**Working out the pressure needed for a given minimum direct gap in SiGeO4 (P6_3)**

The question was at which pressure the minimum direct gap of SiGeO4 (P6_3) would reach 4.56 eV, within 0.02 eV, and we answered it with PBE calculations in Quantum ESPRESSO. Only the settings 0, 3, 6, 9 and 12 GPa are admissible for the calculations.

Our first try was at 0 GPa, which came out at 4.29 eV. That first run, at the outermost setting, gave a value that was too low. Nothing lay past it, so we went the other way to 6 GPa, and the result was 4.55 eV. This result was close enough to the target of 4.56 eV, and the search ended after two runs.